Selecting from crystals of space group P2_1 that contain germanium by Young's modulus

We are given 9 crystals of space group P2_1 that contain germanium. We look for one whose Young's modulus equals 218 GPa to within 3 GPa. Each candidate is calculated separately with PET-OMAD-S in UPET 0.3.1. Earlier calculations provide one number per candidate, the formation energy. The table shows them.

| candidate | formation energy (eV/atom) |
|---|---|
| Ru2SiGe | −0.51 |
| RuMoGe2 | −0.25 |
| ScVSiGe | −0.59 |
| WMoGe2 | −0.09 |
| Re2SiGe | −0.14 |
| TiPtSiGe | −0.59 |
| Mg2SiGeN4 | −1.00 |
| Cd2SiGeN4 | −0.39 |
| IrMoGe2 | −0.22 |

For crystals of space group P2_1 that contain germanium, earlier results link the formation energy to the Young's modulus. A higher formation energy mostly comes with a higher Young's modulus. The search follows this trend. Step 1: calculate WMoGe2. The result is 275 GPa. The result exceeds the target. The next candidate should have a lower formation energy. We take Ru2SiGe, whose formation energy is −0.51 eV/atom, and obtain 220 GPa. This lies within the tolerance. The search therefore stops at this crystal.